Finding the biaxial strain in the (001) plane that gives CuBiSeCl2 (Cmcm) a chosen volume per atom

We want the biaxial strain in the (001) plane that brings the volume per atom of CuBiSeCl2 (Cmcm) to 22.676 Å³. A deviation of up to 0.040 Å³ is accepted. The runs use PET-MAD-S 1.6+D3(BJ), in UPET. We can only run the calculations at 0, +0.8, +1.6 and +2.4 %.

Run one, at 0 %, returns 22.419 Å³. The result so far is too low. Physics gives a guide here: stretching a crystal usually gives it more volume. Following it, we choose +0.8 % and obtain 22.660 Å³. That is close enough to 22.676 Å³. The search stops after two runs.